The aim was a volume per atom of 13.273 Å³ for TaNb2AsO10 (Pm), to within 0.008 Å³, by adjusting the strain along [010] under uniaxial stress. The calculations used PET-OMAD-S in UPET 0.3.1. No settings other than -3, -2, -1 and 0 % can be used for the runs.

At 0 %, the calculation gives 13.332 Å³. Because stretching a crystal usually gives it more volume, and the current value is too high, the appropriate next step is -1 %. The run there gives 13.278 Å³. The target is met at -1 %, where the calculation gives 13.278 Å³. In total, two runs were made.